**Determination of the strain along [001] under uniaxial stress that gives Sr2TiNbO6 (P4/mmm) a prescribed density**

Calculations with PBEsol in the unnamed code are used to find the strain along [001] under uniaxial stress at which the density of Sr2TiNbO6 (P4/mmm) comes to 5.537 g/cm³, allowing a deviation of 0.005 g/cm³. It should be understood that results can be obtained solely at -1.6, -0.8, 0, +0.8 and +1.6 %.

At -1.6 %, the starting point, the result is 5.564 g/cm³. The value obtained so far is too high. Since stretching a crystal usually lowers its density, the next run is made at -0.8 %, which gives 5.537 g/cm³. This result agrees with the target of 5.537 g/cm³ within the tolerance, and the search ends after two runs.